We search 14 crystals that contain oxygen for a band gap of 1.10 eV, within 0.20 eV. Each candidate is calculated in turn with RPBE in GPAW. Before these calculations, the structures were relaxed with a different method, PBE.

The known mean atomic mass of the candidates is as follows.

```
candidate,structure,mean atomic mass (u)
CuPbOF,P4/nmm,76.44
MnH4Cl2O2,C2/m,17.99
ZrSn3O8,Fmm2,47.95
Mg2TaAlO6,Fm-3m,35.25
Na2TaNbO6,Fm-3m,41.58
SnO2,C2/c,50.24
Cd3SiO5,P4/nmm,49.48
Ba2SrTi3O9,Pmm2,43.32
Sc2TiSiO7,Cm,25.26
Sr2TaSnO6,C2/m,57.09
NaLiTaNbO6,R3,39.98
HfSi2O6,C2,36.74
Ba2TaFeO6,P4/mmm,60.74
LaFeNO,P4/nmm,56.19
```

Earlier work on crystals that contain oxygen shows a trend. A higher mean atomic mass mostly comes with a smaller band gap. The next candidate is chosen with this in mind.

The search begins with Sr2TaSnO6, which gives a band gap of 0.00 eV.

This lies below the target. We therefore try ZrSn3O8, whose mean atomic mass is lower, at 47.95 u. Its result is 2.65 eV.

A linear estimate from the last two results points to a mean atomic mass near 53.30 u. The closest remaining candidate is LaFeNO (56.19 u). Its result is 0.00 eV.

The last two results define a straight line. It meets the target at a mean atomic mass of about 52.77 u. SnO2, at 50.24 u, is nearest among those left. It yields 1.11 eV.

This crystal meets the target of 1.10 eV. No more candidates need testing.